The question here is which of 12 crystals of two elements has a longitudinal speed of sound of 4.48 km/s, to within 0.30 km/s. I calculated the longitudinal speed of sound of the candidates one after another with TPSS, using VASP 6.6.1. For all candidates the mean atomic mass is available beforehand. I list it in the following table.

```
candidate    structure  mean atomic mass (u)
InP        zinc blende                    73
HfN          rock salt                    96
CdSe       zinc blende                    96
AlN          NiAs type                    20
NaBr         rock salt                    51
NaCl         rock salt                    29
AlP        zinc blende                    29
BaCl2         fluorite                    69
GaAs       zinc blende                    72
AlN        zinc blende                    20
SnTe         rock salt                   123
KI           rock salt                    83
```

For crystals of two elements, previous results indicate that the longitudinal speed of sound is mostly lower when the mean atomic mass is higher. This guided my selection.

I began with KI and found a longitudinal speed of sound of 2.38 km/s. That is too low. Moving to a lower mean atomic mass, I calculated NaBr, whose mean atomic mass is 51 u, and found 3.24 km/s. With the result too low, I selected NaCl, which has a lower mean atomic mass of 29 u. It yielded 4.33 km/s. This agrees with 4.48 km/s within the tolerance, so no further candidates needed to be examined.